Screening crystals of three elements for a crystal with a given band gap

The question here is which of 10 crystals of three elements has a band gap of 2.7 eV, within 0.1 eV. The band gap is calculated with r2SCAN+D3(BJ) in GPAW, one candidate at a time. All structures were first relaxed with PBEsol and then used as they were.

The following table gives the known mean atomic mass for every candidate.

| candidate | structure | mean atomic mass (u) |
|---|---|---|
| GaAlAs2 | Pmc2_1 | 61.64 |
| Al2SbAs | P3m1 | 62.66 |
| K2GeF6 | P-3m1 | 29.42 |
| CaZnO2 | P-4m2 | 34.36 |
| InAlN2 | P3m1 | 42.45 |
| AlGa2P3 | P3m1 | 43.23 |
| Al2InAs3 | I-4m2 | 65.59 |
| Cu2IBr | P-4m2 | 83.47 |
| In2AsN | Pmc2_1 | 79.64 |
| LiGaTe2 | I-42d | 82.97 |

Earlier results help here. Among crystals of three elements, those whose mean atomic mass is higher mostly have a band gap that is smaller, and this guides the choice. The search opens with Al2SbAs, whose band gap is 0.8 eV. That falls short, so a crystal with a lower mean atomic mass is next. For InAlN2, with a mean atomic mass of 42.45 u, we find 1.4 eV. This is too low, so we turn to a crystal with a lower mean atomic mass: K2GeF6, with 29.42 u. It gives 7.0 eV. The result is too high. Following the rule of thumb, we pick CaZnO2, which has a higher mean atomic mass of 34.36 u, and obtain 1.7 eV. A search of this kind can end without a result, and this one did. The rule that steered the search, together with the values already obtained, places the wanted mean atomic mass between 29.42 u and 34.36 u. None of the remaining candidates lies in that interval, and the closest result, 1.7 eV, belonged to CaZnO2.